### Searching crystals that contain magnesium for a wanted maximum atomic spin moment

Which of 10 crystals that contain magnesium has a maximum atomic spin moment of 2.69 μB, within 0.10 μB? The maximum atomic spin moment was calculated with PBE in CP2K, one candidate at a time. Structures were relaxed with PBEsol first, and the properties were then calculated on those fixed structures with a different method.

For reference, here is the density of states near the Fermi level of every candidate, taken from previous calculations.

```json
[
  {"candidate": "MgVPBr", "structure": "Pmm2", "DOS within 0.2 eV of the Fermi level (states/eV per atom)": 0.6},
  {"candidate": "MgFePb2O4", "structure": "Pmmm", "DOS within 0.2 eV of the Fermi level (states/eV per atom)": 0.2},
  {"candidate": "BaMgIrO4", "structure": "I4mm", "DOS within 0.2 eV of the Fermi level (states/eV per atom)": 0.5},
  {"candidate": "MgFeO2", "structure": "R-3m", "DOS within 0.2 eV of the Fermi level (states/eV per atom)": 0.4},
  {"candidate": "Mg4MnO5", "structure": "I4/mmm", "DOS within 0.2 eV of the Fermi level (states/eV per atom)": 0.0},
  {"candidate": "Mg2VFeO6", "structure": "P4/mmm", "DOS within 0.2 eV of the Fermi level (states/eV per atom)": 0.3},
  {"candidate": "Mg2MnZnO4", "structure": "P4mm", "DOS within 0.2 eV of the Fermi level (states/eV per atom)": 0.1},
  {"candidate": "Mg4OsN4", "structure": "P-43m", "DOS within 0.2 eV of the Fermi level (states/eV per atom)": 0.5},
  {"candidate": "Sr2MgOsO6", "structure": "Fm-3m", "DOS within 0.2 eV of the Fermi level (states/eV per atom)": 0.4},
  {"candidate": "MgFeCuMo", "structure": "P4mm", "DOS within 0.2 eV of the Fermi level (states/eV per atom)": 0.7}
]
```

Earlier results for crystals that contain magnesium show that those with a higher density of states near the Fermi level mostly have a smaller maximum atomic spin moment. This guides the choice of the next candidate.

A first calculation for Mg4OsN4 yields a maximum atomic spin moment of 1.11 μB.

Too low, so we looked for a lower density of states near the Fermi level. The choice is Mg2VFeO6, whose density of states near the Fermi level is 0.3 states/eV per atom, and the result is 2.75 μB.

That matches the target of 2.69 μB, and the search ends with this crystal.